Pressure as a control on the lattice parameter c of AlMoN2 (P-3m1)

At which pressure does the lattice parameter c of AlMoN2 (P-3m1) reach 5.280 Å, within 0.001 Å? I answer this question with calculations using PBE in VASP 6.6.1. Calculations are available only at the following settings: 0, 1.5, 3 and 6 GPa.

At 0 GPa, the starting point, the result is 5.307 Å. It is known that pressure usually shortens the lattice parameters. With the current value too high, this points me towards 3 GPa, where the result is 5.293 Å. A linear estimate from the last two results places the target near 5.8 GPa. I therefore ran at 6 GPa, the closest setting available, which gives 5.280 Å. This lies within the tolerance of the target, so I end the search here, after three runs.